## Tuning the biaxial strain in the (110) plane to reach a chosen volume per atom for SiGe (zinc blende)

We wanted to find the biaxial strain in the (110) plane at which the volume per atom of SiGe (zinc blende) came to 21.745 Å³, within 0.050 Å³, and answered this with PBEsol calculations in GPAW. Runs could be carried out only at -1.6, -0.8, 0, +0.8 and +1.6 %, so the search was restricted to these settings.

We began at 0 % and obtained 21.449 Å³.

At this stage the value was too low. It is known that stretching a crystal usually gives it more volume. The search therefore continued with +0.8 %, and the result was 21.711 Å³. This fell within the tolerance, so the search was complete after two runs.